Calculations with G0W0@LDA in ABINIT were made to find at which biaxial strain in the (0001) plane the minimum direct gap of GaInP2 (P3m1) would come to 0.96 eV, with a tolerance of 0.02 eV. The crystal structures had been relaxed beforehand with PBEsol. Calculations could be performed at -2.4, -1.2, 0, +1.2 and +2.4 %, and at these settings alone.

Starting at −1.2 %, the calculation gave 1.39 eV. The value was too high. Since one run alone did not indicate the direction, a second one followed at −2.4 %, giving 1.46 eV. The previous step had been in the wrong direction. A run on the opposite side, at 0 %, gave 1.28 eV.

The value had moved the right way but not far enough. The next run was made further along, at +1.2 %, and gave 1.14 eV. A linear estimate from the last two runs placed the target near +2.7 %. The run was made at the nearest available setting, +2.4 %, and gave 0.97 eV. This lay within the tolerance of the target, and the search ended there after five runs.